**Finding the right strain along [1-100] under uniaxial stress for the band gap of TiHgO3 (R-3c)**

At what strain along [1-100] under uniaxial stress does the band gap of TiHgO3 (R-3c) reach 1.403 eV, within 0.004 eV? Calculations with PBEsol in Quantum ESPRESSO answer the question. Runs were possible at a fixed set of values, namely -2, -1, 0, +1 and +2 %.

At +2 %, the first calculation yields 1.331 eV. The first result, from an end of the range, was too low. All remaining settings lie on one side of it. The next choice is 0 %. That run returns 1.390 eV. The change went the right way without arriving. So the next run moves on to -1 %. It returns 1.406 eV. That is within the tolerance, so the search ends here. Between the runs, an interpolation puts exactly 1.403 eV at about -0.81 %.